We search 13 crystals that contain bromine for one with a Young's modulus of 19 GPa, give or take 2 GPa, running SevenNet-l3i5 in SevenNet for one candidate at a time.

The table lists the volume per atom of every candidate, taken from earlier calculations.

| candidate | volume per atom (Å³) |
|---|---|
| Bi4AsBrO4 (C2/m) | 20.347 |
| Cs2Rb3KBr6 (Cmmm) | 38.433 |
| Cs2CuPBr6 (P4/mmm) | 31.172 |
| Cs4NbAlBr12 (R-3m) | 40.239 |
| HfTiBr6 (Fm-3m) | 36.253 |
| V2PtP2Br2 (C2/m) | 19.586 |
| Mg4AsBr5 (P-62m) | 29.621 |
| Mg2SnPBr3 (P4/mmm) | 25.659 |
| Rb2KTi3P3Br6 (P-62m) | 30.237 |
| Li5Br4Cl (I4/mmm) | 20.306 |
| LiNiBrO6 (P312) | 10.836 |
| Cs2RbBr3 (I4/mmm) | 48.462 |
| Na2BrCl (P4/mmm) | 25.352 |

The choice follows a trend from earlier results: in crystals that contain bromine, the volume per atom and Young's modulus mostly move in opposite directions, so a larger volume per atom points to a lower Young's modulus. Cs2RbBr3 goes first, with a Young's modulus of 9 GPa. The result lies below the target. Next is Cs2Rb3KBr6, whose volume per atom is smaller (38.433 Å³), and it yields 16 GPa. Linear estimate: a volume per atom of about 34.135 Å³. Nearest remaining candidate: HfTiBr6 (36.253 Å³). Result: 45 GPa. The search ends with no match after three runs. Judging by the results and the guiding rule, the wanted volume per atom lies between 36.253 Å³ and 38.433 Å³, but the untried candidates offer nothing there. The best result remains 16 GPa for Cs2Rb3KBr6.